The question is which biaxial strain in the (100) plane brings the mean nearest-neighbour distance of Zr3Hf3Al2N2 (Amm2) to 2.380 Å within 0.001 Å. It is answered by runs with PBEsol in VASP. Runs are possible only at 0, +1.2, +2.4 and +3.6 %.

The search begins at 0 %, which gives 2.357 Å. So far the value is too low. It is known that stretching a crystal usually moves its atoms apart. This points to +2.4 % as the next setting. The result is 2.378 Å.

The value moved the right way but is still short of the target. Going on to +3.6 % gives 2.384 Å. The target 2.380 Å is bracketed by two neighbouring settings, +2.4 % and +3.6 %. Both results lie outside the tolerance. So no setting is found. The closest is +2.4 %, which gives 2.378 Å. Linear interpolation suggests about +2.8 %.